The question was at which biaxial strain in the (001) plane the minimum optical phonon frequency of AlGa3P4 (P-43m) came to 92.8 cm⁻¹, within 0.4 cm⁻¹. This was answered by PBEsol calculations in VASP. The runs were limited to -3, -1.5, 0, +1.5 and +3 %. No other settings were possible.

The first run, at −3 %, gave 89.2 cm⁻¹.

The first run had used a setting at one end of the range, and its result was too low. Only settings on one side were left, so −1.5 % came next. It gave 92.8 cm⁻¹. This result was close enough to the target of 92.8 cm⁻¹, within the tolerance, and the search was finished.